## How the strain along [100] under uniaxial stress controls the volume per atom of Ba2TiSnO6 (P4/mmm)

In this exercise we ask at which strain along [100] under uniaxial stress the volume per atom of Ba2TiSnO6 (P4/mmm) reaches 13.949 Å³, within 0.008 Å³. We answer the question with SevenNet-0 calculations in SevenNet. You are limited to the settings -0.75, 0, +0.75 and +1.5 %, and no runs can be made at values in between.

Our first run is at 0 %, and it comes out at 13.893 Å³. Since the value is too low and stretching a crystal usually gives it more volume, there is no need to test settings on the other side. The next run, at +0.75 %, produces 13.944 Å³. At +0.75 % the result of 13.944 Å³ lies within the tolerance, and after two runs the search is complete.